What we want is the thickness of a film with (001) faces at which Au (fcc) has a mean nearest-neighbour distance of 2.8440 Å, give or take 0.0020 Å. To find it, we run PBEsol calculations in VASP 6.6.1. Here the choice is fixed in advance: a run is possible at 4.1, 10.2, 16.3 and 22.4 Å and at no other setting.

The first run, at 16.3 Å, gives 2.8704 Å. The result is too high. To find out which way to go, we need a second point, taken at 10.2 Å, and it comes out at 2.8639 Å.

Still short of the target after that step, so the next run goes further, to 4.1 Å. It gives 2.8429 Å. So we are within the tolerance of the target and can stop here.